Here we search for a minimum direct gap of 2.6 eV, within 0.2 eV, among 13 crystals that contain germanium. Candidates are calculated one at a time with PBE0 in PySCF. For the geometry, we used structures that had already been relaxed with PBE. Each candidate comes with a known mean atomic mass, shown in this table.

```
candidate         mean atomic mass (u)
GeSnO4 (Cmmm)                       43
Si2Ge (P3m1)                        43
SiGe (Pnma)                         50
HfGeO4 (Cmmm)                       53
SiGeSn2 (R3m)                       85
CdGePN (P3m1)                       58
GePb3S4 (P4/mmm)                   103
GeCO4 (F-43m)                       25
SiGe2C3 (P3m1)                      35
SiGe5 (P3m1)                        65
SiGe (wurtzite)                     50
SiGe7 (P3m1)                        67
TiGeO4 (F-43m)                      31
```

We pick candidates with one trend in mind. In earlier results for crystals that contain germanium, a higher mean atomic mass mostly came with a smaller minimum direct gap.

For GeCO4, our first candidate, the calculation gives 5.7 eV.

That is too high, so the next candidate should have a higher mean atomic mass: CdGePN, with 58 u. It gives 1.8 eV.

Too low. Next is SiGe (Pnma), whose mean atomic mass is lower, at 50 u. Its result is 1.5 eV.

The result for SiGe (Pnma) moved away from the target, against the rule of thumb. So the mean atomic mass is not all that counts. We continue the search. Since we are below the target, we move to a lower mean atomic mass and try GeSnO4, with a mean atomic mass of 43 u. This gives 2.8 eV.

The result is within the tolerance, and this crystal is the one the search was after.